## Screening crystals of space group Pmn2_1 by longitudinal speed of sound

We are looking for a crystal among 14 crystals of space group Pmn2_1 whose longitudinal speed of sound is 3.421 km/s, give or take 0.100 km/s. Each candidate is calculated separately with SevenNet-0 in SevenNet.

Here are the volumes per atom of the candidates, all from earlier calculations.

| candidate | volume per atom (Å³) |
|---|---|
| HfNF | 13.862 |
| Mo2SiC | 12.927 |
| ZrNiSi2 | 14.431 |
| NbHN | 9.584 |
| Tl2Ag2AsCl | 28.593 |
| IrRuSiGe | 14.682 |
| GaPt2Sb | 18.405 |
| TaRuO4 | 11.536 |
| NiPtSiGe | 14.518 |
| PtRuSiGe | 15.191 |
| PdPtSi2 | 15.241 |
| YTi2AgO6 | 11.551 |
| Ti2Pt2SiGe | 15.504 |
| Cs3KP2O6F2 | 20.773 |

Among crystals of space group Pmn2_1, a larger volume per atom mostly goes with a lower longitudinal speed of sound, according to earlier results. That helps us decide which candidate to try.

For NiPtSiGe, the first crystal we try, the result is 4.169 km/s.

Too high. We pick GaPt2Sb, whose volume per atom is larger at 18.405 Å³, and obtain 3.379 km/s.

With this result, the crystal we were after has been found.